### Adjusting pressure to reach a target lattice parameter a in MgZnSe2 (R-3m)

For MgZnSe2 (R-3m), the pressure is sought at which the lattice parameter a equals 3.840 Å to within 0.001 Å. The calculations employ PBE and were run in VASP. Runs are possible at 0, 0.5, 1 and 1.5 GPa and at no other settings.

The initial run was made at 0 GPa and produced 3.850 Å. The value obtained so far is too high. Since pressure usually shortens the lattice parameters, the next run was made at 0.5 GPa, which gives 3.841 Å. The result is within the tolerance, so no further runs are required.